Which biaxial strain in the (110) plane brings the density of SrRu2PbO6 (I-42m) to 7.722 g/cm³, give or take 0.006 g/cm³? The answer comes from MACE-MPA-0 calculations in MACE 0.3.16. Results are available for -1, -0.5, 0, +0.5 and +1 %, and nowhere in between.

The first run, at 0 %, gives 7.751 g/cm³.

It is known that stretching a crystal usually lowers its density. With the current value too high, the next setting is +0.5 %, and it gives 7.719 g/cm³.

This is within the tolerance, so the search ends here.